Determination of the share of Ni replaced by Pt at which NiSe2 (CdI2 type) attains a target lattice parameter c

For NiSe2 (CdI2 type), the share of Ni replaced by Pt giving a lattice parameter c of 4.9497 Å, with a tolerance of 0.0100 Å, was searched for. The calculations were carried out at the r2SCAN+D3(BJ) level using the unnamed plane-wave code. Calculations can be performed only at the following settings: 0, 33.3, 66.7 and 100 %.

At 33.3 %, a value of 5.0063 Å was obtained in the first run. The first value lies above the target. To establish which way to proceed, a second run was carried out at 66.7 %. The result was 5.0736 Å. The last two results, joined by a straight line, place the target at about 5 %. At 0 %, the nearest setting available, 4.9467 Å was obtained. This lies within the tolerance, and the search is ended.

In the table below, each run described above is given in the order of execution.

| share replaced (%) | c (Å) |
|---|---|
| 33.3 | 5.0063 |
| 66.7 | 5.0736 |
| 0 | 4.9467 |